At what share of Cd replaced by Mg would the volume per atom of Cd4TeSeS2 (Pm) reach 25.9 Å³, within 0.1 Å³? Calculations with PET-MAD-S 1.6+D3(BJ) in UPET were used to find out. Only a fixed set of settings was available for the simulations: 0, 12.5, 50, 87.5 and 100 %.

A first calculation at 12.5 % yielded 27.7 Å³.
That was too high, and a single run could not show which way to go, so a second run followed at 87.5 %. It gave 25.9 Å³.
The value was within the tolerance of the target, which ended the search after two runs.